We search 12 crystals that contain germanium for one with a minimum direct gap of 1.338 eV, allowing 0.200 eV either way. Each candidate is calculated on its own, with r2SCAN in VASP.

Each candidate's formation energy is known from earlier calculations, as shown in this table:

| candidate | structure | formation energy (eV/atom) |
|---|---|---|
| Ge7Te3Se3S | Cm | -0.087 |
| GeSnSeS3 | Ima2 | -0.327 |
| Ge3PbO8 | C2/m | -1.576 |
| HfGe3O8 | P-42m | -2.167 |
| Ge2SnTe2Se | Cm | -0.148 |
| KBaGeO3F | P-6m2 | -2.361 |
| SiGe | C2/c | 0.189 |
| Ti2Pt2SiGe | R3m | -1.025 |
| Tl3GeF7 | P4/mbm | -2.347 |
| ZrHf2GeO8 | P-42m | -3.377 |
| ZnGe3O7 | C2 | -1.770 |
| SiGeO4 | Fmmm | -2.341 |

Earlier results tell us something useful about crystals that contain germanium: when the formation energy is higher, the minimum direct gap is mostly smaller. This guides which candidate we pick.

The first candidate is Ge2SnTe2Se, which gives 0.587 eV.

Too low. So we look for a lower formation energy and choose GeSnSeS3, at -0.327 eV/atom. Its result is 0.502 eV.

GeSnSeS3 moved us away from the target, which the rule of thumb did not predict. This shows that the formation energy is only part of the story. We continue the search. Since the result is too low, the next candidate should have a lower formation energy. We take Ti2Pt2SiGe (-1.025 eV/atom) and get 1.445 eV.

This crystal matches the target of 1.338 eV, so we are done after three runs.